Crystal selection by mean nearest-neighbour distance among crystals of three elements

Among 10 crystals of three elements, a crystal with a mean nearest-neighbour distance of 3.083 Å (tolerance 0.030 Å) is sought. Each candidate is calculated separately with r2SCAN+rVV10 in the unnamed plane-wave code.

Candidates and their known mean atomic mass:

| candidate | structure | mean atomic mass (u) |
|---|---|---|
| TiTaO4 | I4_1md | 48.8 |
| ScBP2 | P-3m1 | 29.4 |
| W2MoO6 | P3m1 | 62.2 |
| LaInBi | I4_1md | 154.2 |
| Ge3PbSe4 | Pm | 92.6 |
| MgZn4Te5 | I-4m2 | 92.4 |
| Ga4Te3S3 | C2/m | 75.8 |
| CdPbO3 | R-3 | 73.5 |
| VCrTe4 | P-3m1 | 102.2 |
| ZrTa6C7 | Immm | 90.1 |

Selection rule, valid for crystals of three elements: a higher mean atomic mass mostly indicates a larger mean nearest-neighbour distance, according to earlier results. Starting with TiTaO4, the calculation yields a mean nearest-neighbour distance of 1.968 Å. The value is too low. LaInBi, with its higher mean atomic mass of 154.2 u, is calculated next and yields 3.101 Å. This crystal meets the criterion, which concludes the search.